We're looking through 14 crystals of four elements for a minimum direct gap of 3.030 eV, with a tolerance of 0.090 eV. The minimum direct gap of each candidate is calculated with HSE06@PBE in GPAW 26.7.0 as we go. Just so it's clear where the structures come from, they had been relaxed with PBE+D3(BJ) beforehand, not with the method used for these values.

What we have to start with is the mean atomic mass of each one:

| candidate | mean atomic mass (u) |
|---|---|
| Y2HSe2I (Pmm2) | 77.3 |
| Hf2PtSnS8 (P2/m) | 77.3 |
| Sb2TeSeS (P2/m) | 96.4 |
| Al2InB3N6 (Amm2) | 23.8 |
| GaAgH4O4 (P2/m) | 24.6 |
| AgPH2O2 (C2/m) | 28.8 |
| Al2Ga3B3N8 (Pmm2) | 25.5 |
| W2Mo2Te3Se5 (P3m1) | 111.4 |
| W3MoTe2Se6 (Pmm2) | 114.7 |
| BiSb3Te2Se4 (Pm) | 114.5 |
| SiGeAs2Cl2 (C2) | 53.6 |
| GaInSeS (P6_3mc) | 73.9 |
| GaIn3Te2Se2 (P3m1) | 103.4 |
| ZrHf2SeS5 (Cm) | 76.4 |

Here is what guides the choice: among crystals of four elements, a higher mean atomic mass mostly goes with a smaller minimum direct gap, going by earlier results.

1. The first candidate is Sb2TeSeS, and it gives 0.827 eV.
2. This undershoots. The search turns to GaAgH4O4, whose mean atomic mass is lower at 24.6 u. The result is 2.778 eV.
3. Below the target. Next is Al2InB3N6, whose mean atomic mass is lower at 23.8 u, giving 2.981 eV.

Here we have it: this crystal is the one we wanted.